Finding the biaxial strain in its plane that gives WMoTe4 (single layer) a set mean nearest-neighbour distance

SevenNet 0.13.0 calculations with SevenNet-l3i5 guide the search. The target is a mean nearest-neighbour distance of 2.7306 Å for WMoTe4 (single layer), within 0.0006 Å. We vary the biaxial strain in its plane. Only a fixed set of settings is available: -0.8, 0, +0.8 and +1.6 %.

Run one uses −0.8 % and yields 2.7231 Å.

Physics points the way here: stretching a crystal usually moves its atoms apart. With the value too low, we pick +0.8 %. The result is 2.7303 Å. The result is within the tolerance, so no further run is needed.